**A crystal with a chosen ionisation energy from among films that contain tellurium**

This section follows a search among 10 films that contain tellurium for an ionisation energy of 4.854 eV, within 0.040 eV, in which the candidates are calculated one at a time with r2SCAN in VASP. All structures had first been relaxed with PBE, and the present calculations were carried out on these relaxed structures. As a starting point, the following table lists the band gap for each candidate, as known from earlier calculations.

```
candidate       crystal structure                    film  band gap (eV)
Pb2TeSe(11-20)               R-3m                   4.5 Å          1.588
Mg2TeS(010)                    Cm                  10.8 Å          2.859
Pb2TeS(11-20)                R-3m                   8.9 Å          1.494
TeO2(010)              P2_12_12_1                  10.2 Å          3.264
Na2Ag4Te3(110)                  –  8 Å, Ag at the surface          0.592
SnPbTeS(010)                   Cm                   4.4 Å          1.504
PbTe(001)               rock salt                  19.7 Å          1.341
AgSbTe2(11-20)               R-3m                   8.7 Å          0.414
TlAgTe(010)                  Pnma                   9.9 Å          1.530
Pd2TeSe3(100)                P2_1                   6.1 Å          0.875
```

Among films that contain tellurium, a larger band gap has mostly gone together with a higher ionisation energy in earlier results. The search makes use of this tendency. Taking Pb2TeS(11-20) as the first candidate, we obtain an ionisation energy of 4.956 eV. To bring the result down, a crystal with a smaller band gap is chosen, namely PbTe(001) at 1.341 eV, and it yields 4.842 eV. This meets the target 4.854 eV within the tolerance, and the search among the crystals concludes after two runs.